### Which share of N replaced by C brings HfN (rock salt) to the wanted bulk modulus?

The task is to find the share of N replaced by C that brings the bulk modulus of HfN (rock salt) to 255.8 GPa, within 2.0 GPa. Calculations with PBE in VASP 6.6.1 answer it. At present the workflow accepts just the settings 0, 25, 50, 75 and 100 %.

Our first run uses 25 % and returns 264.9 GPa.

This is too high, and one run does not show which way to go, so we make a second run at 50 %. It gives 257.1 GPa. This is within the tolerance, so the search ends.